### Searching oxygen vacancies in crystals that contain oxygen for a target defect formation energy

This page records a search among 12 oxygen vacancies in crystals that contain oxygen for a defect formation energy of 3.390 eV, with a tolerance of 0.200 eV. Each candidate is calculated in turn with PBEsol in the unnamed code. We already have the maximum shifts of a host atom of all the candidates from earlier work:

| candidate | crystal structure | defect | max. shift of a host atom (Å) |
|---|---|---|---|
| Sr2AlMoO6 | Fm-3m | O vacancy, cell of 39 atoms | 0.113 |
| SmClO | P4/nmm | O vacancy, cell of 23 atoms | 0.177 |
| RuBi6O12 | R-3 | O vacancy (next to 2 Bi), cell of 37 atoms | 0.309 |
| LaCe2O3 | P-3m1 | O vacancy (next to 6 Ce), cell of 23 atoms | 0.028 |
| ZnO | P4_2/mnm | O vacancy, +3% biaxial strain in the (001) plane, cell of 31 atoms | 0.233 |
| NaNiO2 | C2/m | O vacancy, cell of 35 atoms | 0.246 |
| Mg2GeSnO6 | R3 | O vacancy (site 2 of 2), cell of 39 atoms | 0.152 |
| AlIn2Cu3O6 | C2/m | O vacancy (next to 1 Al and 1 Cu), cell of 35 atoms | 0.342 |
| BiFeO3 | R3c | O vacancy, cell of 39 atoms | 0.268 |
| Li4Cd2SiGeO8 | Pm | O vacancy (site 4 of 6), cell of 31 atoms | 0.357 |
| Sr2CrClO4 | Pbcm | O vacancy (site 2 of 2), cell of 31 atoms | 0.187 |
| KClO3 | R3m | O vacancy, cell of 44 atoms | 0.252 |

Among oxygen vacancies in crystals that contain oxygen, a larger maximum shift of a host atom has mostly gone with a lower defect formation energy in earlier results. We use this to choose the next candidate.

1. For the O vacancy in ZnO, the first candidate, the calculated defect formation energy is 3.909 eV.
2. Too high, then, so we look for a larger maximum shift of a host atom and pick the O vacancy in BiFeO3 (0.268 Å). The result is 3.480 eV.

This is the crystal we were looking for, so the search ends here.